This search looks among 12 crystals that contain oxygen for one with a Young's modulus of 88.8 GPa, within 6.0 GPa. Candidates are calculated one by one with rVV10 in the unnamed plane-wave code.

For each candidate, earlier calculations provide the formation energy. These values are given in the table.

| candidate | structure | formation energy (eV/atom) |
|---|---|---|
| Pt4Se3SO4 | P3m1 | −0.409 |
| WMo3O12 | Pm | −2.130 |
| MgO | rock salt | −2.917 |
| W3MoO8 | P-6m2 | −2.017 |
| Te2H3C4NO | P-1 | −0.010 |
| Au2C2SN2O | Pm | 0.050 |
| ZnMoO4 | C2/c | −1.937 |
| WO2 | R3m | −2.021 |
| H13C16NO2 | P-1 | −0.252 |
| SnO | P4/nmm | −1.441 |
| CSO | R3m | −0.656 |
| SnO | Pmn2_1 | −1.366 |

Earlier results for crystals that contain oxygen show a trend. Those with a higher formation energy mostly have a lower Young's modulus. We use this to guide the choice.

The search begins with SnO (P4/nmm). Its Young's modulus is 56.1 GPa.

The result is below the target. The next choice is W3MoO8, with a lower formation energy of −2.017 eV/atom. It gives 150.8 GPa.

The result is above the target. The next choice is ZnMoO4, with a higher formation energy of −1.937 eV/atom. It gives 85.6 GPa.

This crystal meets the target. The search took three runs.